Which of these 15 crystals that contain lutetium reaches a formation energy of -0.85 eV/atom within 0.10 eV/atom? Running them in turn with PW91 in SIESTA. Known from earlier runs: the mean nearest-neighbour distance of each candidate. See the table.

| candidate | structure | mean nearest-neighbour distance (Å) |
|---|---|---|
| LuNbO4 | P2_1 | 2.03 |
| LaLuO3 | R-3c | 2.24 |
| LuTaO4 | P2_1 | 2.04 |
| Lu2O3 | Ia-3 | 2.21 |
| Lu2O3 | P-3m1 | 2.24 |
| LiLuO2 | I4_1/amd | 2.21 |
| LuSc2BiO6 | R32 | 2.13 |
| LuPdGe | P6_3mc | 2.70 |
| LuCdGe | P6_3mc | 2.88 |
| LuAl2 | cubic Laves | 2.89 |
| LuVO4 | I4_1/a | 1.84 |
| Lu2O3 | C2/m | 2.20 |
| LuAuGe | P6_3mc | 2.76 |
| LuZnAlPd | F-43m | 2.83 |
| LuS | rock salt | 2.69 |

Earlier results on crystals that contain lutetium: mean nearest-neighbour distance and formation energy mostly rise together. A larger mean nearest-neighbour distance usually means a higher formation energy. This guides which candidate to try.

First calculation, LuNbO4: -3.25 eV/atom. Under target, so larger mean nearest-neighbour distance next. Candidate LuS, mean nearest-neighbour distance 2.69 Å. Result: -1.94 eV/atom. This is below the target, so a crystal with a larger mean nearest-neighbour distance is next: LuAl2, with 2.89 Å. It gives -0.50 eV/atom. Linear estimate for mean nearest-neighbour distance: 2.84 Å. LuZnAlPd is closest among those left, with 2.83 Å. Value -0.65 eV/atom. The value is too high. With a smaller mean nearest-neighbour distance of 2.76 Å, LuAuGe is next and gives -0.74 eV/atom. From the last two results, a straight line points to a mean nearest-neighbour distance of about 2.67 Å. Ran LuPdGe (2.70 Å): -0.88 eV/atom. So this crystal meets the target of -0.85 eV/atom. Search finished after six runs.